### Setting the band gap of LiInTe2 (R3m) by means of biaxial strain in the (0001) plane

The task is to find the biaxial strain in the (0001) plane at which the band gap of LiInTe2 (R3m) reaches 0.76 eV, within 0.01 eV. Calculations with mBJ in VASP answer this. A prior relaxation with PBEsol provided the structures for these calculations. Calculations are available only at -1, 0, +1 and +2 %.

A first calculation at 0 % yields 0.70 eV. The target is higher than this. To learn which way to go, a second run is made at -1 %. It yields 0.76 eV. This value is close enough to the target. The search is complete.